This search looks for the biaxial strain in the (111) plane that gives AlAs (zinc blende) a minimum optical phonon frequency of 366 cm⁻¹. The tolerance is 1 cm⁻¹. Each run uses r2SCAN in the unnamed plane-wave code. Settings are fixed in advance. They are -2, -1, +1 and +2 %, and runs are possible at these only.

The first run is at +2 %. It gives 342 cm⁻¹. Run one sat at the edge of the available settings. It came out too low. The remaining candidates all lie on one side. Next is +1 %. Its value is 350 cm⁻¹. A linear estimate from the last two runs points to about -1.0 %. The closest setting that can be used is -1 %. The result there is 362 cm⁻¹. The last two runs suggest, on a straight line, a setting of about -1.7 %. The nearest available one is -2 %. At -2 %, the value is 366 cm⁻¹. This run at -2 % gives 366 cm⁻¹. That is close enough to 366 cm⁻¹. The search ends here.